# AlGa2InO6 (R3): uniaxial stress controlled by strain along [0001] under uniaxial stress

The question is which strain along [0001] under uniaxial stress gives AlGa2InO6 (R3) a uniaxial stress of −2.8 GPa, allowing 0.5 GPa. It is settled by PBE calculations in Quantum ESPRESSO. Runs exist for -2, -1, +1 and +2 % only.

Starting at +1 % yields 2.4 GPa. So far the result is too high, and more stretching needs more tensile stress. The search therefore moves to −2 %, which gives −5.2 GPa. On a straight line through the previous two results the target falls at about −1.1 %. Running at −1 %, the nearest setting, gives −2.6 GPa. That result meets the target of −2.8 GPa within the tolerance, so no further runs are needed.